Among 8 crystals of space group I-42d, the crystal with an effective hole mass of 0.595 mₑ, within 0.030 mₑ, was searched for by calculating candidates individually with LDA in VASP. For reference, the previously calculated band gap of each candidate is given in the table.

| candidate | band gap (eV) |
|---|---|
| TiZnN2 | 1.56 |
| CaTiN2 | 2.53 |
| MgSiAs2 | 1.05 |
| MgSiN2 | 3.37 |
| B2CS | 1.20 |
| MgSiP2 | 1.13 |
| B2SeC | 0.58 |
| Mg2SO | 1.12 |

In previous work on crystals of space group I-42d, crystals with a larger band gap were found for the most part to have a larger effective hole mass. This observation informed the order in which candidates were examined.

1. For the first candidate, MgSiAs2, the calculation gave 0.222 mₑ.
2. The result lies below the target. The next candidate, B2CS, has a larger band gap (1.20 eV) and gave 0.336 mₑ.
3. Since the value was too low, CaTiN2 was calculated next, its band gap of 2.53 eV being larger. The result was 1.010 mₑ.
4. Joining the last two results by a straight line gives a band gap of approximately 1.71 eV for the target. The candidate nearest to this, TiZnN2 (1.56 eV), returned 0.905 mₑ.

The search was therefore concluded without a match. The results, taken together with the guiding rule, place the band gap of the sought crystal between 1.20 eV and 1.56 eV, whereas no remaining candidate lies in that interval. Of the crystals examined, B2CS came nearest, with 0.336 mₑ.